The aim is to find the biaxial strain in the (001) plane at which the strain normal to the plane of Zn2CuSnO4 (C2/m) equals 1.118 %, within a tolerance of 0.100 %. The calculations use PET-OMat-S in UPET. The set of settings at which calculations were possible is limited to -1.5, -0.75, +0.75 and +1.5 %.

At +0.75 %, the initial run yields -0.485 %. The search has so far produced a value that is too low. As a crystal that is stretched in a plane usually gets thinner across it, the next run is made at -0.75 %, which returns 0.512 %. A straight line through the last two results reaches the target at about -1.66 %. The nearest available setting is -1.5 %, which gives 1.053 %. This lies within the tolerance around the target of 1.118 %, and the search ends after three runs.